The aim is to find, among 10 crystals of space group Pm that contain silicon, one with a volume per atom of 15.7 Å³, within 0.2 Å³. We calculate the volume per atom for one candidate at a time with PBEsol in VASP.

For each candidate, the mean atomic mass is already available:

| candidate | mean atomic mass (u) |
|---|---|
| Hf3Si3N8 | 52.3 |
| Ti3MoSi4 | 44.0 |
| TiSi2SnO8 | 29.2 |
| NiPd3Pt2SiGe2 | 104.6 |
| Si5SnC6 | 27.6 |
| HfTi3Si4 | 54.3 |
| Hf3NbAlSi3 | 92.5 |
| Zr2SiGeO8 | 34.3 |
| SiGe2SnO8 | 35.0 |
| Hf2V2Si3Ge | 77.0 |

The choice is guided by earlier results for crystals of space group Pm that contain silicon, where the volume per atom is mostly larger when the mean atomic mass is higher. The first candidate is Ti3MoSi4, with a volume per atom of 14.3 Å³. The result is below the target, so the next candidate should have a higher mean atomic mass. HfTi3Si4, with 54.3 u, comes out at 15.1 Å³. That is too low, so next comes a crystal with a higher mean atomic mass: Hf2V2Si3Ge, at 77.0 u. It gives 15.3 Å³. Since that is too low, we pick Hf3NbAlSi3, whose mean atomic mass is higher at 92.5 u. Its result is 16.7 Å³. No match this time. For the target (15.7 Å³), the results and the selection rule point to a mean atomic mass somewhere between 77.0 u and 92.5 u, and none of the candidates left to try lies there. Closest so far: Hf2V2Si3Ge, with 15.3 Å³.